This entry documents a search for the biaxial strain in the (001) plane at which AlInAsP (Pmm2) attains a strain normal to the plane of −1.40 % (tolerance 0.30 %), using PBE in GPAW. The search is restricted to the computed settings, namely -3, -1.5, +1.5 and +3 %.

At −1.5 %, the initial calculation yields 1.52 %. As a crystal that is stretched in a plane usually gets thinner across it, and the value obtained so far was too high, the search continued with +1.5 %. The result was −1.56 %. This is within the tolerance, and the search ends here.